### The lattice parameter a of In5Cu6Ag (P3m1) as a function of pressure

The question is which pressure gives In5Cu6Ag (P3m1) a lattice parameter a of 2.9881 Å, within 0.0050 Å. Runs at several settings with PBEsol in VASP 6.6.1 answer it. For reference, the available settings are 0, 2, 4 and 8 GPa, and no others.

At 8 GPa, the first calculation yields 2.9414 Å. It is known that pressure usually shortens the lattice parameters. With the current value too low, the next setting to try is 4 GPa, which yields 2.9852 Å. The value is now close enough to 2.9881 Å, and the search ends after two runs.